Finding the strain along [010] under uniaxial stress that sets the band gap of Al2Ga3InN6 (Pm)

Here the strain along [010] under uniaxial stress is varied until the band gap of Al2Ga3InN6 (Pm) lies within 0.01 eV of 1.51 eV. Every run uses PBEsol and the program VASP. We are restricted to the settings -1, 0, +1 and +2 %, since runs are possible at these and at no others.

We begin at 0 % and obtain 1.45 eV. The result falls short of the target, and one run gives no sense of direction, so the next trial is at +2 %. It returns 1.51 eV. That result is close enough to the target of 1.51 eV, and the search ends after two runs.